# Search among crystals of space group P-3m1 for a specified density

This section searches 13 crystals of space group P-3m1 for one with a density of 7.071 g/cm³ within 0.200 g/cm³. Each candidate's density is calculated in turn with PBE, using VASP. For each candidate, the mean atomic mass is available in advance, as follows.

```
candidate  mean atomic mass (u)
Sn2C                         83
Mg3O2                        21
Ti2B3                        26
GaO5                         25
ZnSn2N2                      66
RbZrO2                       52
Zn2Cl3                       47
Ge2Sb2Te5                   114
PbO                         112
Cu4Mo                        70
BaMg2H3                      31
Cs2Cl3                       74
GaIn2P3                      65
```

For crystals of space group P-3m1, previous results indicate that the density is mostly higher where the mean atomic mass is higher, and the search makes use of this.

First to be calculated is GaIn2P3, with a density of 5.472 g/cm³. The result lies below the target. The next choice, Sn2C, has a higher mean atomic mass of 83 u and gives 6.619 g/cm³. With the value below the target, a candidate with a higher mean atomic mass is needed, and PbO (112 u) gives 10.294 g/cm³. The search ends without a match. Judging by the results so far and the rule used to guide the search, the sought crystal should have a mean atomic mass between 83 u and 112 u, yet none of the untried candidates falls within that range. The closest result was that of Sn2C, at 6.619 g/cm³.